Calculations with PBEsol in VASP were used to determine at which share of F replaced by H the Debye temperature of KF (rock salt) comes to 325.5 K, within 0.7 K. Runs are available at 0, 25, 50, 75 and 100 % and at no other settings, which means the setting in question can only be one of these.

Starting at 100 %, the calculation gives 318.5 K.

The first run sat at one end of the available settings, and its value came out too low. That left settings on one side only, so the search moved to 75 %, which gave 321.4 K.

A linear estimate from the last two results places the target near 40 %. The closest setting available is 50 %, where the value is 325.4 K.

Since the value is within the tolerance, the search ends at this run, having used three runs in total.

The following table gathers these runs, ordered as they were performed.

\begin{tabular}{lr}
\hline
share replaced (\%) & elastic Debye temperature (K) \\
\hline
100 & 318.5 \\
75 & 321.4 \\
50 & 325.4 \\
\hline
\end{tabular}